A search over strain along [001] under uniaxial stress for a target maximum zone-centre phonon frequency without LO shift in SnO2 (rutile)

For SnO2 (rutile), we look for the strain along [001] under uniaxial stress that gives a maximum zone-centre phonon frequency without LO shift of 718.58 cm⁻¹, accepting a deviation of 0.70 cm⁻¹. The runs are done with VASP 6.6.1 at the PBE level. In this protocol, the allowed settings are fixed to -3, -1.5, 0, +1.5 and +3 %. Intermediate settings cannot be run.

The first run, at 0 %, gives 721.89 cm⁻¹.

Too high. To learn the direction, we make a second run at -1.5 %, which yields 725.10 cm⁻¹.

The last two runs, joined by a straight line, point to roughly +1.5 %. At +1.5 %, the nearest setting available, the result is 718.22 cm⁻¹.

The target is reached within the tolerance after three runs, and the search is complete.